Searching among single layers that contain iodine for a chosen ionisation energy

Here the search runs over 13 single layers that contain iodine: the aim is an ionisation energy of 6.340 eV, within 0.070 eV, and each candidate is calculated on its own with HSE06 in VASP. The crystal structures had already been relaxed with PBE+D3(BJ) before these calculations were made.

Earlier calculations already give the band gap of each candidate, as the table below shows.

| candidate | band gap (eV) |
|---|---|
| SbI3 | 2.774 |
| SrIF | 5.684 |
| CuI | 3.305 |
| CdPbI4 | 3.168 |
| PbI2 | 3.341 |
| BiSbI6 | 2.917 |
| InAgI4 | 1.647 |
| BiI3 | 3.307 |
| Cd2AsI | 1.073 |
| CdI2 | 3.442 |
| MgI2 | 4.597 |
| LaIO | 4.818 |
| AgI | 3.123 |

The choice is guided by what earlier results show for single layers that contain iodine: those with a larger band gap mostly also have a higher ionisation energy.

For CdPbI4, the first crystal calculated, the ionisation energy is 6.663 eV. Since the value is above the target, a crystal with a smaller band gap comes next. SbI3, whose band gap is 2.774 eV, yields 6.555 eV. From the last two results, the linear estimate is a band gap of about 1.990 eV. InAgI4 comes nearest among those not yet tried, with 1.647 eV, and gives 6.298 eV. This crystal is the one the search set out to find.